**Finding the biaxial strain in the (001) plane that gives ZrTiPb2O6 (Pmm2) a chosen volume per atom**

At which biaxial strain in the (001) plane does ZrTiPb2O6 (Pmm2) have a volume per atom of 13.793 Å³, within 0.005 Å³? Calculations with SCAN in VASP 6.6.1 provide the answer. The calculations can only be run at the following settings: -1, -0.5, 0, +0.5 and +1 %.

A first calculation at +0.5 % yields 13.766 Å³. As stretching a crystal usually gives it more volume, and the present value is too low, the search moves towards +1 %. With this setting we obtain 13.794 Å³. This agrees with the target within the tolerance, which concludes the search.